## Tuning the density of W3MoSi7Ge (Imm2) through the biaxial strain in the (001) plane

For W3MoSi7Ge (Imm2), the goal is a density of 9.453 g/cm³, with a tolerance of 0.040 g/cm³. The setting to vary is the biaxial strain in the (001) plane, and each run is a PBEsol calculation in GPAW 26.7.0. The available runs cover -1.2, 0, +1.2 and +2.4 % and nothing in between.

At 0 %, the first calculation yields 9.341 g/cm³.

So far the result is too low, and stretching a crystal usually lowers its density. That points the search toward -1.2 %, where the value becomes 9.524 g/cm³. The result for -1.2 % and the result for 0 % lie on either side of 9.453 g/cm³, and these two settings are neighbours, so nothing in between is available. Neither value is within the tolerance. The closest is 9.524 g/cm³, obtained with -1.2 %, and a straight line between the two results reaches the target at about -0.7 %.